Which of 14 crystals that contain aluminium has a band gap of 9.888 eV, within 0.200 eV? The band gap is calculated with G0W0@PBEsol in VASP, one candidate at a time. The structures were relaxed beforehand with PBEsol.

Each candidate comes with a known mean atomic mass, listed below.

| candidate | mean atomic mass (u) |
|---|---|
| Al2In3SbP4 (Cm) | 64.41 |
| GaAl3N4 (Pm-3m) | 25.84 |
| ScAl2BiO6 (P-3m1) | 40.39 |
| ScAl2InO6 (R3) | 30.97 |
| Al3SbAs2 (Imm2) | 58.76 |
| YScAlInO6 (R3) | 37.17 |
| AlGaIn2N4 (Pm) | 47.80 |
| LiZnAlF6 (P312) | 23.70 |
| K2AlInTe4 (I-42m) | 91.30 |
| Al2GaInN4 (Pm) | 36.82 |
| LaAlO3 (cubic perovskite) | 42.78 |
| NbAlO4 (P-4m2) | 30.65 |
| Al2S3 (R-3c) | 30.03 |
| ScAlCu2O4 (P-3m1) | 32.88 |

In earlier results for crystals that contain aluminium, mean atomic mass and band gap mostly move in opposite directions, a higher mean atomic mass coming with lower values of band gap. The next candidate is chosen accordingly.

1. The first candidate is ScAlCu2O4, with a band gap of 3.140 eV.
2. That is too low, so a crystal with a lower mean atomic mass comes next: LiZnAlF6, with 23.70 u. It gives 10.012 eV.

This is the crystal that was looked for, and the search ends.